## The surface energy of NbMo2CN2 (P3m1) as a function of thickness of a film with (11-20) faces

For NbMo2CN2 (P3m1), the thickness of a film with (11-20) faces is sought at which the surface energy equals 2.54 J/m² to within 0.01 J/m². The calculations employ PBE and were run in VASP 6.6.1. It should be noted that results can be obtained only at 4.4, 5.8, 7.3 and 8.8 Å.

The initial run was made at 5.8 Å and produced 2.56 J/m². To determine the direction of change, given that the value is too high, a second run was made at 8.8 Å. It produced 2.51 J/m². The target lies between the results at 5.8 Å and 8.8 Å, so the next run was made at 7.3 Å, which lies between them. It gave 2.54 J/m². This lies within the tolerance of the target, and the search is concluded after three runs.